We want the pressure that brings the density of Si3N4 (P31c) to 3.246 g/cm³, to within 0.008 g/cm³. Calculations with PET-MAD-S 1.6 in UPET are used to find it. In this workflow the setting can take the values 0, 1.5, 3 and 6 GPa and nothing in between.

We start at 0 GPa and obtain 3.190 g/cm³. So far the result is too low, and pressure raises the density. The search therefore moves to 1.5 GPa, on the side that corrects this, and obtains 3.211 g/cm³. A linear estimate based on the last two runs points to about 4.0 GPa. At 3 GPa, the closest setting available, we obtain 3.232 g/cm³. We moved in the right direction but are not there yet. Going further, to 6 GPa, gives 3.272 g/cm³. The target of 3.246 g/cm³ lies between the results for 3 GPa and 6 GPa, which are neighbouring settings, but neither result is within the tolerance. The closer of the two is 3 GPa, with 3.232 g/cm³. A straight line between the two results reaches the target at about 4.0 GPa.

Here is the full list of runs, kept in the same order as they were made.

| pressure (GPa) | density (g/cm³) |
|---|---|
| 0 | 3.190 |
| 1.5 | 3.211 |
| 3 | 3.232 |
| 6 | 3.272 |